Calculations with PET-OMAD-S in UPET are used to find the share of Ni replaced by Pt at which AlNi (CsCl type) has a density of 10.29 g/cm³. A deviation of up to 0.30 g/cm³ is accepted. A run can be set up at 0, 25, 50, 75 and 100 %, but not at any other setting.

The search starts at 25 %. The result is 7.94 g/cm³. The value lies below the target. Since the direction is not yet known, a second run follows at 75 %. It gives 11.33 g/cm³. A linear estimate from the last two runs points to about 60 %. The closest setting on offer is 50 %. It gives 9.73 g/cm³. No available setting meets the target. The neighbouring settings 50 % and 75 % give results on either side of 10.29 g/cm³, but both miss the tolerance. Closest is 50 %, at 9.73 g/cm³. Linear interpolation puts the target at about 59 %.

All runs are collected here in the order they were carried out.

\begin{tabular}{lr}
\hline
share replaced (\%) & density (g/cm³) \\
\hline
25 & 7.94 \\
75 & 11.33 \\
50 & 9.73 \\
\hline
\end{tabular}